# Screening crystals that contain tellurium by their volume per atom

This section shows how to search a set of 17 crystals that contain tellurium for a volume per atom of 32.541 Å³, within 0.500 Å³. The volume per atom of each candidate is calculated in turn with LDA in GPAW.

The following table lists the known mean atomic mass of each crystal.

<table>
<tr><th>candidate</th><th>structure</th><th>mean atomic mass (u)</th></tr>
<tr><td>HgTe</td><td>P6_3/mmc</td><td>164.1</td></tr>
<tr><td>Bi2Sb2Te5Se</td><td>P1</td><td>137.8</td></tr>
<tr><td>InTe</td><td>rock salt</td><td>121.2</td></tr>
<tr><td>HgTe</td><td>wurtzite</td><td>164.1</td></tr>
<tr><td>Mg2TeSe</td><td>P-4m2</td><td>63.8</td></tr>
<tr><td>NaGaTe2</td><td>I-42d</td><td>87.0</td></tr>
<tr><td>Ga4TeSe3</td><td>P-3m1</td><td>80.4</td></tr>
<tr><td>WTeS</td><td>P-3m1</td><td>114.5</td></tr>
<tr><td>HgCdTe2</td><td>R3m</td><td>142.1</td></tr>
<tr><td>ZnTe</td><td>zinc blende</td><td>96.5</td></tr>
<tr><td>GeSb2Te4</td><td>I-4m2</td><td>118.1</td></tr>
<tr><td>Mo2TeSeS2</td><td>P3m1</td><td>77.1</td></tr>
<tr><td>AlAuTe2</td><td>P-3m1</td><td>119.8</td></tr>
<tr><td>SbAsTeSe2</td><td>R3m</td><td>96.4</td></tr>
<tr><td>RbAuTe</td><td>P6_3/mmc</td><td>136.7</td></tr>
<tr><td>ZrSnTe4</td><td>P-3m1</td><td>120.1</td></tr>
<tr><td>ZnCd3TeSe2S</td><td>Amm2</td><td>90.0</td></tr>
</table>

To choose among the candidates, we can draw on earlier results for crystals that contain tellurium. In these, crystals with a higher mean atomic mass mostly have a larger volume per atom. The first candidate is Bi2Sb2Te5Se, with a calculated volume per atom of 30.759 Å³. This is too low, so we next choose a crystal with a higher mean atomic mass: HgTe (P6_3/mmc), whose mean atomic mass is 164.1 u. It gives 32.235 Å³. Its value matches the target of 32.541 Å³ within the tolerance, so this crystal is the one we sought.